## Density of W2Pb6Br3ClO10 (Amm2) as a function of strain along [001] under uniaxial stress

The question addressed here is at which strain along [001] under uniaxial stress the density of W2Pb6Br3ClO10 (Amm2) comes to 7.715 g/cm³, allowing a deviation of 0.008 g/cm³. Calculations with PBE, run in VASP, are used to answer it. Because runs are possible only at -1, 0, +1 and +2 %, any setting outside this list lies beyond what the data set can address.

The search begins at 0 %, where the result is 7.697 g/cm³.

The result up to here was too low. Given that stretching a crystal usually lowers its density, the appropriate next setting was -1 %, and it gave 7.738 g/cm³. No setting met the tolerance. -1 % and 0 % are neighbouring settings whose results lie on either side of the target of 7.715 g/cm³, but neither comes close enough. The closer of the two is 0 %, with 7.697 g/cm³, and a straight line between the two results reaches the target at about -0.4 %.